A wanted density for TiWTe2Se2 (P-6m2), reached by changing the biaxial strain in the (0001) plane

This search looks for the biaxial strain in the (0001) plane that gives TiWTe2Se2 (P-6m2) a density of 7.513 g/cm³, within 0.008 g/cm³. All runs use rev-vdW-DF2 in VASP. The available settings are 0, +0.5, +1 and +1.5 %. No others can be run.

Starting point: 0 %. Result: 7.611 g/cm³. The result is too high. From physics, stretching a crystal usually lowers its density. That points to +0.5 % as the next setting. +0.5 % gives 7.560 g/cm³. By a straight line through the last two results, the target lies near +0.96 %. +1 % is the closest setting available. It yields 7.508 g/cm³. The target was 7.513 g/cm³. This result is within the tolerance. No further runs are needed.

The table below gives every run described above, in order.

```
strain (%)  density (g/cm³)
0                     7.611
0.5                   7.560
1                     7.508
```